To find which of 14 crystals that contain tellurium comes within 0.4 Å³ of a volume per atom of 29.0 Å³, I ran PBEsol in VASP 6.6.1 for one candidate at a time. Each candidate's mean atomic mass is known beforehand and listed here.

```
candidate,mean atomic mass (u)
GaSbTe2S (Imm2),95.7
CdPb3Te2SeS (P1),137.5
Mg3TeSe2 (P3m1),59.7
CsTeCN (Pnma),71.6
Ge2TeS (R-3m),76.2
GeBi2Te2S2 (Imm2),115.7
HgPb2Te3 (P-3m1),166.3
MgHg3Te4 (P-43m),142.1
Mn3TeO6 (R-3),38.8
Mg3Cd3Te4S2 (Pm),82.1
Ca2Mg4Te3S3 (C2/m),54.7
Pt2TeS (P2_1/m),137.5
Ge4TeSe2S5 (Cm),61.4
NaCuTe (P4/nmm),71.4
```

The choice of candidates rests on earlier results for crystals that contain tellurium: those with a higher mean atomic mass mostly have a larger volume per atom.

For NaCuTe, the first candidate, the result is 22.0 Å³.

Since the value is too low, the next choice is GeBi2Te2S2, whose mean atomic mass is higher at 115.7 u. The result is 29.0 Å³.

That meets the target of 29.0 Å³, and the search stops after two runs.